The 10 candidates are crystals that contain lanthanum, and the aim is a density of states at the Fermi level of 0.285 states/eV per atom within 0.010 states/eV per atom. Calculations use PBE in VASP, one candidate per run.

The candidates and their volume per atom, taken from earlier calculations:

```
candidate	structure	volume per atom (Å³)
LaInPtSi2	Pmm2	20.607
La3ScAg4	Im-3m	26.190
LaCuO2	P3m1	17.004
La2In3Sn2Pb	Pmmm	28.175
LaAuO2	P-6m2	18.724
LaFeBiO	P4/nmm	21.461
La2ZnNiS6	R-3	20.010
La2AlRuO6	P4/mmm	11.844
La2ScTiO6	I4/m	12.924
LaNbSi2	Pmn2_1	19.869
```

The choice was guided by earlier results for crystals that contain lanthanum: where the volume per atom is larger, the density of states at the Fermi level is mostly higher as well.

LaCuO2 is calculated first. Its density of states at the Fermi level comes out as 0.163 states/eV per atom.

Below target, so the next candidate has a larger volume per atom: LaNbSi2 at 19.869 Å³, giving 0.345 states/eV per atom.

From a straight line through the two latest results, a volume per atom of about 18.924 Å³ is expected to meet the target. LaAuO2, with 18.724 Å³, is nearest among the remaining ones. Result: 0.287 states/eV per atom.

The crystal sought has been found.